# Selecting a crystal from crystals of space group Cm that contain selenium by its minimum direct gap

Among 10 crystals of space group Cm that contain selenium, I look for one whose minimum direct gap is 0.29 eV within 0.04 eV. Each candidate gets its own PBEsol calculation in GPAW. Before these calculations, I relaxed the crystal structures with PBE. The candidates and their known mean atomic mass are as follows.

```
candidate     mean atomic mass (u)
ZnCd2Se2S                       80
Ge2SnTe2Se                     100
Al2GaInSe6                      71
Mg2Cd3Te4Se                     98
Cd4Te3Se                       114
K2Na3Ag3Se4                     66
Zn2SeS                          60
Cd4SeS3                         78
Ge2Sb2Te3Se2                   103
ZnPb2Se2S                      112
```

In earlier results for crystals of space group Cm that contain selenium, the minimum direct gap mostly went down when the mean atomic mass went up. This guides the search.

The search begins with Zn2SeS. Its minimum direct gap is 1.39 eV.

That is too high, so I take a crystal with a higher mean atomic mass next: Cd4Te3Se, whose mean atomic mass is 114 u. It gives 0.32 eV.

This crystal meets the target, and I end the search.